# Search of crystals of the Cu3Au type for a target elastic constant C12

Candidates: 12 crystals of the Cu3Au type. The elastic constant C12 of each is calculated in turn with PET-OMat-S in UPET until one reaches 75.00 GPa within 5.00 GPa.

Known volumes per atom of the candidates, from earlier calculations, are as follows.

<table>
<tr><th>candidate</th><th>volume per atom (Å³)</th></tr>
<tr><td>AlNi3</td><td>11.2</td></tr>
<tr><td>MgAu3</td><td>17.8</td></tr>
<tr><td>TaCo3</td><td>12.0</td></tr>
<tr><td>HfRh3</td><td>15.3</td></tr>
<tr><td>YAu3</td><td>20.7</td></tr>
<tr><td>MnNi3</td><td>11.2</td></tr>
<tr><td>LaIn3</td><td>27.6</td></tr>
<tr><td>ScIr3</td><td>15.4</td></tr>
<tr><td>Mg3Ni</td><td>17.6</td></tr>
<tr><td>Zr3Hf</td><td>23.0</td></tr>
<tr><td>NiMo3</td><td>14.5</td></tr>
<tr><td>Pd3Ru</td><td>14.9</td></tr>
</table>

Among crystals of the Cu3Au type, volume per atom and elastic constant C12 mostly move in opposite directions in earlier results: a larger volume per atom goes with a lower elastic constant C12. The search uses this. Starting with ScIr3, the calculated elastic constant C12 is 173.63 GPa. The last value is too high. Moving to a larger volume per atom, the next candidate is Zr3Hf, with 23.0 Å³. It gives 72.48 GPa. This crystal meets the target of 75.00 GPa within tolerance. The search ends after two runs.